## Al2Se2BrCl (Pmm2): minimum direct gap as a function of biaxial strain in the (001) plane

The question is at which biaxial strain in the (001) plane the minimum direct gap of Al2Se2BrCl (Pmm2) reaches 2.86 eV, within 0.01 eV. Calculations with PBE0 in PySCF 2.15.1 answer it. The crystal structures had been relaxed beforehand with PBE+D3(BJ). Runs are available only at the following settings: -2.4, -1.2, 0, +1.2 and +2.4 %.

The first run, at 0 %, gives 2.98 eV. This is too high. One run does not show which way to go. A second run at −2.4 % gives 2.86 eV. The result matches the target of 2.86 eV within the tolerance. The search stops after two runs.